Problem: at which biaxial strain in the (10-10) plane does the minimum direct gap of AlN (wurtzite) reach 4.024 eV, within 0.008 eV? We answer this with PW91 calculations in GPAW 26.7.0. Calculations are available only at the following settings: -1, -0.5, 0, +0.5 and +1 %.

At 0 %, the first result is 4.067 eV. This is too high. With one point we cannot tell which way to go, so a second run is made at -0.5 %. It gives 4.107 eV. Drawing a straight line through the last two points gives an estimate of about +0.54 %. We run the nearest setting, +0.5 %, and get 4.025 eV. With this result inside the tolerance, the search ends after three runs.